## Target transverse speed of sound across crystals of three elements

Target: a transverse speed of sound of 2.1 km/s, within 0.1 km/s. Candidates: 11 crystals of three elements. Method: PBE+D3 in SIESTA 5.4.2, one candidate per run.

The candidates and their known mean atomic masses:

```
candidate,mean atomic mass (u)
LiInTe2 (I-42d),94
Li4PH (I4_1/a),10
Mg4TeSe3 (P-43m),58
Cs2GeF6 (Fm-3m),50
KLi3Br4 (Pm-3m),47
ZnGeAs2 (I-42d),72
ZnSnAs2 (I-42d),83
Ga2CdSe4 (I-4),81
NaLi3I4 (Pm-3m),69
Al3As2P (Imm2),44
Mg2SeS (R3m),40
```

In earlier results for crystals of three elements, those with a higher mean atomic mass mostly have a lower transverse speed of sound. The choice of candidate follows this trend. The first run, on NaLi3I4, yields 1.9 km/s. This is too low, so the next candidate has a lower mean atomic mass: Mg4TeSe3, at 58 u. It gives 2.1 km/s. This crystal fits the target, and no further candidates are needed.